## Finding a specified change in volume per atom among point defects in crystals that contain carbon

We look for a crystal among 10 point defects in crystals that contain carbon whose change in volume per atom is -0.8 %, to within 0.1 %. Each candidate is calculated separately with PBEsol, using VASP 6.6.1. Previous calculations provide the distance to the site's neighbours of all candidates, and we summarise them in the table that follows.

| candidate | crystal structure | defect | mean distance to neighbours (Å) |
|---|---|---|---|
| HfTi2CN2 | Immm | 10% Bi, −0.8% biaxial strain in the (100) plane | 2.3223 |
| Si5GeC4 | Cm | 12.5% N | 1.9261 |
| YNi2B2C | I4/mmm | 10% Cu | 2.1349 |
| Si3C | P3m1 | As-doped, cell of 36 atoms | 2.0428 |
| TaC | rock salt | Mo-doped, cell of 32 atoms | 2.2222 |
| TaSiSnC | Pmm2 | 25% Al | 2.9667 |
| Ti2Ta2NbC5 | R3m | 5% P | 2.3861 |
| Hf2Ti3C2N3 | Cm | 16.7% Si | 2.3904 |
| Zr3CN2 | P-6m2 | 16.7% Mo | 2.1958 |
| NbWSi3C5 | P3m1 | Ta-doped, cell of 40 atoms | 2.0749 |

The choice is guided by earlier results for point defects in crystals that contain carbon. In those, crystals with a larger distance to the site's neighbours mostly show a larger change in volume per atom. We start with Ti2Ta2NbC5 with 5% P and obtain a change in volume per atom of 2.3 %. Since we are above the target, we move to a smaller distance to the site's neighbours. Si5GeC4 with 12.5% N, at 1.9261 Å, gives -0.8 %. This crystal is therefore the one we were looking for, and the search ends after two runs.